Adjusting thickness of a film with (0001) faces to reach a given electron affinity in SiO2 (P3_221)

This search finds the thickness of a film with (0001) faces for which SiO2 (P3_221) reaches an electron affinity of 4.34 eV, with a tolerance of 0.01 eV. Runs use HSE06@PBE in GPAW 26.7.0. Structural relaxation was done separately, with PBE, before these runs. The answer must come from runs at 7.4, 11, 14.7 and 18.4 Å, since these are the only settings that can be computed.

The search begins at 7.4 Å, with a result of 4.53 eV.

The first run already used a setting at the end of the range, and its value came out too high. That leaves only the settings on one side of it, so the next run uses 11 Å. It gives 4.34 eV.

The search ends at 11 Å: 4.34 eV meets 4.34 eV, after two runs.